Target: a density of 2.690 g/cm³ ± 0.009 g/cm³ for Al2PN (P3m1). Setting varied: biaxial strain in the (0001) plane. Method: PET-OMat-S, run in UPET 0.3.1. The accessible settings are limited to -4.5, -3, -1.5 and 0 %.

First run: -3 %, giving 2.815 g/cm³.

The result so far is too high. As stretching a crystal usually lowers its density, the search moves to -1.5 %, which yields 2.752 g/cm³.

By a straight line through the last two points, the target lies at about 0.0 %. 0 % is nearest and gives 2.694 g/cm³.

This lies within the tolerance of the target, so no further run is needed. Total: three runs.